Which share of Ga replaced by In brings the lattice parameter c of AlGaAsP (R3m) to 7.0544 Å, within 0.0100 Å? PBEsol calculations in the unnamed code are made at several settings to find out. The available settings are limited to 0, 33.3, 66.7 and 100 %.

Starting at 33.3 % gives a value of 6.8826 Å. This is too low, and one run does not show which way to go. A second run at 66.7 % gives 6.9644 Å. The last step went the right way but not far enough, so the next run is at 100 %. It gives 7.0582 Å. This is within the tolerance. The search ends after three runs. Exactly 7.0544 Å would follow at about 98.7 %, by interpolation between the runs.